We are looking among 10 crystals that contain niobium for one with a minimum direct gap of 1.349 eV, give or take 0.100 eV. Each candidate is calculated separately with PBE in CP2K 2026.2.

We already have the mean nearest-neighbour distance for all candidates from earlier calculations. Here they are.

```
candidate,structure,mean nearest-neighbour distance (Å)
NbAlPb2O6,Pmm2,2.05
Rb3NbO8,I-42m,1.90
ScNbPb2O6,P4/mmm,2.17
LaNbPb2O6,Fm-3m,2.25
Li2TaNbO6,P4/m,2.06
TaNb2N3,Cm,2.22
Nb2Cd2O7,Fd-3m,2.07
ScNbSn2O6,P4/mmm,2.15
LiNbO3,R3c,1.93
ScNb2AlO8,Cm,1.91
```

We can use what is known for crystals that contain niobium. In earlier results, those with a larger mean nearest-neighbour distance mostly had a smaller minimum direct gap, so that is how we pick. First up is TaNb2N3, which gives 0.659 eV. Below the target, so a smaller mean nearest-neighbour distance is next: ScNbPb2O6 with 2.17 Å. Result: 1.300 eV. That matches the target 1.349 eV within the tolerance, so this is the crystal we wanted.